Among 8 crystals of the Cu3Au type that contain platinum, a crystal with a Young's modulus of 240.0 GPa, within 3.0 GPa, is sought. Candidates are calculated one after the other with PET-MAD-S 1.6 in UPET.

Values of formation energy from earlier calculations are given below for each candidate.

| candidate | formation energy (eV/atom) |
|---|---|
| ZnPt3 | -0.3799 |
| InPt3 | -0.4396 |
| GaPt3 | -0.4655 |
| AgPt3 | 0.0103 |
| CdPt3 | -0.2434 |
| AuPt3 | 0.0525 |
| AlPt3 | -0.7261 |
| Cu3Pt | -0.1593 |

In choosing candidates, use is made of earlier results for crystals of the Cu3Au type that contain platinum, in which a lower Young's modulus was mostly found where the formation energy was higher.

A first calculation was made for GaPt3, giving 183.7 GPa. The value is too low. The search moves to a lower formation energy. For AlPt3, with -0.7261 eV/atom, the result is 238.6 GPa. The target of 240.0 GPa is met by this crystal, so the search is ended here.